Finding the share of Te replaced by Se that gives GeSnTe2 (Pm) a target mean nearest-neighbour distance

The goal is a mean nearest-neighbour distance of 2.86 Å, within 0.02 Å, for GeSnTe2 (Pm), and the setting we vary is the share of Te replaced by Se. All runs use PET-OMat-S in UPET. Because runs can only be done at 0, 25, 50, 75 and 100 %, the question has to be settled at one of these settings.

A first run at 75 % comes out at 2.73 Å. This is too low, and a single run does not tell us which way to go, so a second run is made at 25 %. It gives 2.79 Å. The value changed the right way but fell short, so we push on to 0 %, which yields 2.90 Å. No available setting gives a result within the tolerance. The target, 2.86 Å, falls between what 0 % and 25 % produce, and these two are neighbours in the range. Of them, 0 % comes closest at 2.90 Å. Interpolating linearly between the two results puts the target at roughly 9 %.

The runs discussed so far are summarised below, from first to last.

```
share replaced (%)	mean nearest-neighbour distance (Å)
75	2.73
25	2.79
0	2.90
```